Sn3SeS2 (P-3m1): the strain along [11-20] under uniaxial stress is sought at which the volume per atom equals 25.562 Å³ within 0.006 Å³. Runs use PET-MAD-S 1.6 in UPET 0.3.1. The available settings are limited to -0.5, 0, +0.5 and +1 %.

Run 1 at +0.5 % yields 25.648 Å³.

Stretching a crystal usually gives it more volume. With the value too high, the next run uses 0 % and gives 25.604 Å³.

By a linear estimate the target lies at about -0.48 %. The next run is at the nearest available setting, -0.5 %: 25.562 Å³.

This is within tolerance. The search ends.